Below, the share of O replaced by S is varied for MgO (P4_2/mnm) until its mean nearest-neighbour distance lies within 0.02 Å of 2.04 Å. The calculations were done in VASP with LDA. Results can be looked up for the settings 0, 37.5, 50 and 100 %, but not for any intermediate setting.

At 100 %, the first run gives 2.41 Å. With the first run at the edge of the range and its value too high, there is just one direction left. We continue with 50 % and obtain 2.09 Å. From a linear estimate based on the last two runs, the target should lie at about 42 %. Running at 37.5 %, the closest available setting, gives 2.04 Å. With this result the target of 2.04 Å is met, and the search ends.